At which pressure does the volume per atom of TiAl (P4/mmm) come to 14.313 Å³, within 0.100 Å³? I tried to answer this with vdW-DF-cx calculations in VASP. The settings available to me were limited to 0, 5, 10, 15 and 20 GPa.

The first calculation, at 0 GPa, comes out at 15.903 Å³. So far the value was too high. It is well established that pressure lowers the volume per atom, so the next setting to try was 5 GPa, and it gave 15.295 Å³. A straight line through the last two runs reaches the target at about 13.1 GPa. The nearest setting available is 15 GPa, and it gives 14.343 Å³. Since this is within the tolerance, there was no need for another run.

The table below lists every run I have just described, in the order in which I carried them out.

\begin{tabular}{lr}
\hline
pressure (GPa) & volume per atom (Å³) \\
\hline
0 & 15.903 \\
5 & 15.295 \\
15 & 14.343 \\
\hline
\end{tabular}